### Finding the biaxial strain in the (110) plane at which CdTe (zinc blende) reaches a target strain normal to the plane

At which biaxial strain in the (110) plane does the strain normal to the plane of CdTe (zinc blende) reach -0.52 %, within 0.09 %? Calculations with PET-OMAD-S in UPET 0.3.1 answer this. Calculations can be done at -1, -0.5, +0.5 and +1 % and at no other setting.

A first calculation at +1 % yields -0.91 %. It is known that a crystal that is stretched in a plane usually gets thinner across it. With the current value too low, the search continues at +0.5 %, which yields -0.46 %. This agrees with -0.52 % to within the tolerance, and the search is complete. To reach exactly -0.52 %, the setting would need to be about +0.567 %, as interpolation between runs shows.